## Selecting one of the films that contain fluorine by its electron affinity

Calculations with PBEsol in Quantum ESPRESSO are run on 11 films that contain fluorine, one after the other, until one has an electron affinity of 4.39 eV within 0.10 eV.

Earlier calculations provide the mean nearest-neighbour distance for all candidates. They are listed here.

```
candidate      crystal structure    film  mean nearest-neighbour distance (Å)
SrCaF4(11-20)               R-3m   5.9 Å                                2.322
PdF4(100)                 I4_1md   6.6 Å                                1.895
CaZnF4(010)                 Cmmm  10.6 Å                                2.070
Sc3C2F(11-20)              P-3m1   6.6 Å                                2.115
YTeF(11-20)                 R-3m   6.1 Å                                2.551
BaIF(100)                 P4/nmm  11.5 Å                                2.883
CsF(110)               rock salt   6.3 Å                                2.893
CsKSiF6(110)               F-43m  12.1 Å                                1.958
Li2MnO2F(010)                 Cc   8.7 Å                                1.884
FeF2(001)                 rutile   5.6 Å                                1.922
LaSeF(11-20)            P6_3/mmc   4.2 Å                                2.523
```

Earlier data on films that contain fluorine show a trend. A larger mean nearest-neighbour distance mostly comes with a smaller electron affinity.

A first calculation on PdF4(100) gives 8.74 eV. Too high. Next is YTeF(11-20), whose mean nearest-neighbour distance is larger at 2.551 Å. The result is 3.45 eV. A linear estimate from the last two results gives a mean nearest-neighbour distance of about 2.434 Å. The closest remaining candidate is LaSeF(11-20) (2.523 Å), which gives 4.04 eV. The value is below the target, so we pick a smaller mean nearest-neighbour distance. SrCaF4(11-20) has 2.322 Å and gives 1.00 eV. For SrCaF4(11-20), the value moved the wrong way. The mean nearest-neighbour distance is therefore not the only factor. The search goes on. To bring the value up, a crystal with a smaller mean nearest-neighbour distance is chosen. This is FeF2(001) (1.922 Å), which gives 4.34 eV. This is the crystal sought. The search ends after five runs.